Using Elk 10.4.9 with PBEsol, several runs were made to find the pressure at which SrSnO3 (cubic perovskite) has a minimum direct gap of 2.841 eV, allowing a difference of 0.040 eV. A separate method, r2SCAN, was used to relax the crystal structures before these calculations were made. No settings other than 0, 2.5, 5 and 10 GPa can be used in the calculations.

The value at 2.5 GPa, the first setting tried, is 2.310 eV. The result lies below the target, but with only one run it is not clear which way to move. A second run at 0 GPa gives 2.115 eV. A linear estimate from the last two runs gives about 9.3 GPa. The next run is therefore made at 10 GPa, the nearest available setting, and gives 2.849 eV. The result is within the tolerance, so the search is complete after three runs.